Target: a band gap of 2.315 eV for MgTe (wurtzite), tolerance 0.030 eV. Variable: pressure. Calculations: PBEsol in GPAW. Structures: relaxed in advance with PBE, not with the method used for these values. Calculations can be carried out for 0, 1.5, 3 and 6 GPa only, and at no other setting.

Starting at 6 GPa, the calculation gives 2.733 eV.

The first run used an end setting of the range and the result was too high. Only settings on one side remain. The next run uses 3 GPa, which gives 2.466 eV.

A straight line through the last two runs reaches the target at about 1.3 GPa. The nearest available setting is 1.5 GPa, which gives 2.311 eV.

This is within tolerance of the target, and the search ends.